**Lattice parameter a of crystals of space group P3m1 that contain arsenic: search for a target value**

To identify a crystal with a lattice parameter a of 4.063 Å (tolerance 0.020 Å) among 9 crystals of space group P3m1 that contain arsenic, candidates were calculated sequentially with MACE-MPA-0 in MACE. Candidates and their known mean atomic masses:

| candidate | mean atomic mass (u) |
|---|---|
| AlIn2As2P | 73 |
| Al3In3As4N2 | 63 |
| Ga3AlAs4 | 67 |
| AlIn2SbAs2 | 88 |
| Al6GaBAs8 | 53 |
| GaIn2SbAs2 | 95 |
| HgSiAsN | 79 |
| LiCrAsCl | 42 |
| Ga6Sb5As | 92 |

In earlier results for crystals of space group P3m1 that contain arsenic, mean atomic mass and lattice parameter a mostly increase together. Candidates are chosen accordingly.

Starting with Al3In3As4N2, the result is 3.912 Å. Below target. Next is AlIn2As2P, with a higher mean atomic mass (73 u). Result: 4.206 Å. Fitting a straight line to the last two points, the target corresponds to a mean atomic mass near 68 u. Ga3AlAs4, at 67 u, is the nearest candidate left and yields 4.054 Å. The result matches the target, which identifies this crystal as the one sought and ends the search.